# MgZnPI (P3m1): the biaxial strain in the (0001) plane required for a given minimum direct gap

Calculations with HSE06 in VASP 6.6.1 were used to find the biaxial strain in the (0001) plane at which MgZnPI (P3m1) has a minimum direct gap of 1.759 eV, within 0.005 eV. All structures used here had first been relaxed with PBEsol. Calculations are restricted to the settings -0.8, 0, +0.8 and +1.6 %, and no others can be run.

The search was started at +1.6 %, where 1.665 eV was obtained.

Since the first run already used an extreme setting and its value came out too low, the search could only continue in one direction. The next run was made at +0.8 %, which gave 1.699 eV.

A straight line through the last two results gives about −0.61 % for the target. The nearest available setting is −0.8 %, which gave 1.759 eV.

With this result the target of 1.759 eV is reached within the tolerance, and the search was ended after three runs.